At which biaxial strain in the (110) plane does the in-plane stress of TiS2 (Fd-3m) come to 1.797 GPa, within 0.200 GPa? We settle this by calculations with r2SCAN in VASP. Calculations are available only at the following settings: -2, -1, +1 and +2 %.

We begin at −1 % and obtain −1.202 GPa. The value so far is too low. Since more stretching needs more tensile stress, the next setting to try is +1 %, which gives 1.142 GPa.

From a linear estimate based on the last two runs, the target should be reached near +1.6 %. The closest setting we can use is +2 %, and it yields 2.235 GPa. No available setting reaches the target of 1.797 GPa within the tolerance. The neighbouring settings +1 % and +2 % give results on either side of the target, but both fall outside it. The closest is +2 %, with 2.235 GPa. A straight line between the two results would reach the target at about +1.6 %.